Using PET-MAD-S 1.6 in UPET, we search for the biaxial strain in the (100) plane that gives Zn2CdHgS4 (Cm) a volume per atom of 22.23 Å³, within 0.04 Å³. Only the settings -3, -2, -1 and 0 % were available for the calculations.

At 0 %, the first calculation gives 22.52 Å³. The value so far is too high. Since stretching a crystal usually gives it more volume, the next setting should lie on the side that corrects this, so we try -2 %, which gives 21.96 Å³. Drawing a straight line through the last two results, we expect the target at about -1.0 %. The nearest setting we can use is -1 %. It gives 22.24 Å³. That is close enough to the target of 22.23 Å³, and the search stops after three runs.